Finding a wanted minimum direct gap among crystals of three elements

Among 14 crystals of three elements, I look for one with a minimum direct gap of 2.63 eV, allowing 0.20 eV either way. Each candidate is calculated separately with PBE0@PBE in GPAW 26.7.0. All structures come from an earlier relaxation with PBEsol.

I do not need to calculate the mean atomic mass. It is known for all candidates and listed here.

| candidate | structure | mean atomic mass (u) |
|---|---|---|
| SiGeO4 | P321 | 27 |
| BaZrS3 | Pnma | 65 |
| SnSiO4 | P321 | 35 |
| WSnO5 | Pm | 55 |
| TaNbO5 | P2_1/m | 51 |
| ZnBe3O4 | I-42m | 20 |
| Zr3HfO8 | Amm2 | 48 |
| AlBiO3 | I4/mcm | 57 |
| Li3PS4 | I-42m | 23 |
| Ga3As2P | P3m1 | 65 |
| Li2ZrF6 | P-31m | 24 |
| Si2N2O | Cmc2_1 | 20 |
| ZnHg2Te3 | C2 | 142 |
| In2AgF3 | P-3m1 | 66 |

For crystals of three elements, earlier results suggest that the minimum direct gap is mostly smaller where the mean atomic mass is higher. I let this guide the search.

The first candidate is ZnHg2Te3. Its minimum direct gap comes out as 1.73 eV. To bring the value up, I go to a crystal with a lower mean atomic mass: In2AgF3 (66 u). It gives 2.63 eV. This candidate is the one I wanted, found after two runs.